### Screening crystals of space group Pmmm by formation energy

The aim is to find, among 13 crystals of space group Pmmm, a crystal whose formation energy is -0.861 eV/atom within 0.090 eV/atom. We use SevenNet-0 in SevenNet and calculate one candidate at a time.

Each candidate's mean atomic mass is available in advance, as listed below.

| candidate | mean atomic mass (u) |
|---|---|
| Nb4CN3 | 53.2 |
| InCuAgRh | 97.3 |
| Na3Ag3P2 | 56.8 |
| Sn4TeSeS2 | 93.2 |
| Y2HfTiC8 | 41.7 |
| TiGe3O8 | 32.8 |
| AlCuPd2 | 75.8 |
| SrZrRuPbO6 | 58.3 |
| HfTiTaNbB8 | 48.9 |
| MnCoNi5Cu | 58.9 |
| NiPtRhRu | 114.4 |
| NiPdPtRu | 115.3 |
| ZrHfSiGeO8 | 41.5 |

In earlier results for crystals of space group Pmmm, a higher mean atomic mass usually came with a higher formation energy. The search makes use of this.

1. The first candidate is AlCuPd2, and its formation energy comes out as -0.553 eV/atom.
2. We need a lower value, so we choose MnCoNi5Cu with its lower mean atomic mass of 58.9 u. It gives 0.029 eV/atom.
3. The rule of thumb fails for MnCoNi5Cu, whose result lies further from the target. So the mean atomic mass is only part of the story, and we go on. Since the value is too high, we move to TiGe3O8, which has a lower mean atomic mass (32.8 u). The result is -2.002 eV/atom.
4. From the last two results, a linear estimate suggests a mean atomic mass of about 47.5 u. We take HfTiTaNbB8, the nearest remaining crystal at 48.9 u, and get -0.915 eV/atom.

This crystal meets the target of -0.861 eV/atom, so the search stops after four runs.